This search looks for the biaxial strain in the (100) plane that gives Zn2CdTe3 (C222_1) a mean nearest-neighbour distance of 2.714 Å, allowing 0.001 Å. All runs are done in VASP with PBE. The settings at which a run can be performed are 0, +0.75, +1.5 and +2.25 %, and no intermediate values are available.

Starting point: 0 %, with a result of 2.710 Å. With the result too low, the search turns to the side indicated by physics: stretching a crystal usually moves its atoms apart. Accordingly, +1.5 % is run next and returns 2.723 Å. A straight line through the last two runs reaches the target at about +0.46 %. The nearest available setting is +0.75 %, which gives 2.716 Å. The search stops here without success. 2.714 Å falls between the results for 0 % and +0.75 %, which are adjacent settings, and neither comes within the tolerance. The nearest value, 2.716 Å, belongs to +0.75 %. Interpolating linearly gives about +0.50 % for the target.

The table that follows summarizes every run, in the order in which it was made.

| strain (%) | mean nearest-neighbour distance (Å) |
|---|---|
| 0 | 2.710 |
| 1.5 | 2.723 |
| 0.75 | 2.716 |